Calculations with PBE in VASP 6.6.1 serve to establish the share of Cu replaced by Fe at which PdCu3N (Pm-3m) attains a density of states near the Fermi level of 0.79 states/eV per atom, within 0.01 states/eV per atom. The available runs are restricted to the settings 0, 33.3, 66.7, 83.3 and 100 %.

Starting at 66.7 %, the calculation returns 0.76 states/eV per atom.

The result lies below the target. To establish the direction, a second calculation is carried out at 83.3 %, which yields 0.79 states/eV per atom.

This meets the target within the tolerance, and the search is concluded.